This search looks among 11 crystals that contain germanium for one whose mean nearest-neighbour distance equals 2.228 Å, within 0.030 Å. Candidates are calculated one after the other with PET-OMat-S in UPET. The search is guided by the mean atomic mass, which is known for each candidate and listed here.

\begin{tabular}{lrr}
\hline
candidate & structure & mean atomic mass (u) \\
\hline
Si6GeSn5 & P31m & 70 \\
Cr6CdGe & Pm-3 & 62 \\
Os4Si3Ge & R3 & 115 \\
Si2Ge3C & P3m1 & 48 \\
Hf3GeO8 & C2 & 61 \\
TiGeO4 & Cmmm & 31 \\
Si4GeC3 & P-43m & 28 \\
Ti2CoNiGe2 & Pmn2\_1 & 60 \\
Pd2Ge & Pnma & 95 \\
Ge2N2O & Cmc2\_1 & 38 \\
Co2GeP & P-6m2 & 55 \\
\hline
\end{tabular}

The choice of candidates is guided by earlier results for crystals that contain germanium: there, a higher mean atomic mass mostly comes with a larger mean nearest-neighbour distance. The first candidate is Hf3GeO8, with a calculated mean nearest-neighbour distance of 1.862 Å. Since the value is too low, a candidate with a higher mean atomic mass is chosen next. This is Pd2Ge, whose mean atomic mass is 95 u, and its result is 2.508 Å. The last two results, joined by a straight line, meet the target at a mean atomic mass of about 80 u. Of the remaining crystals, Si6GeSn5 (70 u) is closest. It gives 2.487 Å. Since the value is too high, a candidate with a lower mean atomic mass is chosen next. This is Cr6CdGe, whose mean atomic mass is 62 u, and its result is 2.220 Å. That meets the target of 2.228 Å within the tolerance, and the search stops after four runs.